## Search over strain along the line at right angles to a shortest lattice vector under uniaxial stress for a given mean nearest-neighbour distance of C (single layer)

For C (single layer), the strain along the line at right angles to a shortest lattice vector under uniaxial stress is sought at which the mean nearest-neighbour distance equals 1.4112 Å within 0.0010 Å. The search uses LCBOP as implemented in LAMMPS 22 Jul 2025. The set of permitted settings is limited to -2, -1, 0, +1 and +2 %, and any run must use one of these.

The search begins at -2 %, where the value is 1.4018 Å. The value so far is too low. Since stretching a crystal usually moves its atoms apart, the next setting lies on the side this indicates, and -1 % gives 1.4105 Å. The search therefore stops at -1 %, where the value of 1.4105 Å meets the target of 1.4112 Å. In all, two runs were needed.